Which of 12 crystals that contain gallium has an elastic constant C13 of 33 GPa, within 4 GPa? The elastic constant C13 is calculated with PBEsol in the unnamed plane-wave code, one candidate at a time.

Before the search, the formation energy of each candidate is known from previous calculations, as listed below.

```
candidate	formation energy (eV/atom)
LaScAlGaO6 (R3)	-3.0079
GaCuHg2S4 (I-4)	-0.4093
ZnGa2SnN4 (I-42m)	-0.3030
YTiGa (P4/nmm)	-0.4418
GaInO3 (R3)	-1.6813
ScGa3O6 (R-3)	-2.2620
AlGaIn4P6 (P3m1)	-0.2707
Sc3Al3Ga2Ru (P-62m)	-0.6767
GaIn3As4 (P3m1)	-0.1918
Al2GaB3N6 (P3m1)	-0.8743
Al4GaIr5 (P4/mmm)	-0.8168
AlGaIn2Sb4 (P-4m2)	-0.0773
```

Earlier results for crystals that contain gallium show that those with a higher formation energy mostly have a lower elastic constant C13. This guides the choice of the next candidate.

We start with Al4GaIr5 and obtain 195 GPa. The result is too high. With a higher formation energy of -0.0773 eV/atom, AlGaIn2Sb4 is next and gives 35 GPa. This is the crystal sought. It was found after two runs.